Goal: find the biaxial strain in the (100) plane at which the minimum direct gap of Ba2TaAlO6 (P4/mmm) reaches 1.319 eV, within 0.010 eV. Calculations with PBEsol in VASP 6.6.1 are used to answer this. Available settings for the runs: -2, -1, 0, +1 and +2 %, and no others.

Starting point 0 % yields 1.275 eV.

This falls short of the target, but a single result does not fix the direction, so the second calculation is placed at +2 %. It comes out at 1.356 eV.

Drawing a straight line through the two latest results puts the target at about +1.1 %, so +1 % is used as the nearest available setting. Result: 1.314 eV.

This meets the tolerance. Search finished.